Which biaxial strain in the (0001) plane gives Ga3InSb4 (P3m1) a strain normal to the plane of 0.86 %, within 0.20 %? Calculations with PBEsol+D3(BJ), carried out in GPAW 26.7.0, settle this. No settings other than -3, -1.5, +1.5 and +3 % can be run.

Starting at +3 %, the calculation returns −1.39 %. So far the value is too low. The relevant fact is that a crystal that is stretched in a plane usually gets thinner across it. Accordingly, −1.5 % is tried next. Its result is 0.88 %. This lies within the tolerance of the target, and the search ends. Between the runs, the value would equal 0.86 % at roughly −1.46 %.